# Candidates from crystals of space group C2/m for a required effective electron mass

Search over 9 crystals of space group C2/m for an effective electron mass of 0.930 mₑ, to within 0.030 mₑ. Calculations: r2SCAN+D3(BJ) in VASP, one crystal at a time.

Table of minimum direct gaps for the candidates, taken from earlier calculations:

\begin{tabular}{lr}
\hline
candidate & minimum direct gap (eV) \\
\hline
HfSn2Se2S4 & 1.0 \\
HfSn3S8 & 1.4 \\
As2Se3 & 0.8 \\
GeSnSe2S2 & 0.8 \\
ZrMo2O8 & 3.5 \\
Mg3Bi2S2Cl8 & 2.4 \\
GeAs & 0.6 \\
InCuCl4 & 0.9 \\
Sb2S2O & 1.5 \\
\hline
\end{tabular}

Past results for crystals of space group C2/m: where the minimum direct gap is larger, the effective electron mass is mostly larger too. Choosing candidates on that basis.

For ZrMo2O8, taken first, the calculated effective electron mass is 1.006 mₑ. That is above the target. Moved to a smaller minimum direct gap with Mg3Bi2S2Cl8, at 2.4 eV. Result: 0.953 mₑ. Match found: this is the crystal that was looked for. Search closed.